Search among crystals that contain hafnium for a target volume per atom

The aim was to find, among 10 crystals that contain hafnium, one whose volume per atom is 12.7 Å³ to within 0.2 Å³. I used HSE06 in the unnamed code and calculated one candidate at a time. I already had the mean atomic mass for each candidate, as given below.

```
candidate	structure	mean atomic mass (u)
HfMoN2	P312	76
HfSnO4	I4_1md	60
Hf2GaC	P6_3/mmc	110
HfCdN2	I4_1/amd	80
HfIn3N4	Pm-3m	72
HfTaMo4	Cmmm	124
ZrHfTi2N4	Pmm2	53
Hf3N2	R-3m	113
HfO2	P2_1/c	70
HfTi2TaN4	Pmm2	64
```

For crystals that contain hafnium, earlier results indicate that a higher mean atomic mass mostly goes with a larger volume per atom, and I chose the candidates with this in mind.

My first calculation was for ZrHfTi2N4. The result is 10.5 Å³. Since the result is too low, the next candidate has a higher mean atomic mass. I chose HfMoN2 (76 u), which gives 10.8 Å³. That is too low, so I turned next to a crystal with a higher mean atomic mass: Hf2GaC, whose mean atomic mass is 110 u. It gives 16.3 Å³. The linear estimate from the last two results is a mean atomic mass of about 88 u. Among the remaining crystals, HfCdN2 with 80 u is nearest, and its result is 12.7 Å³. I therefore take this crystal as the answer to the search, after four runs in total.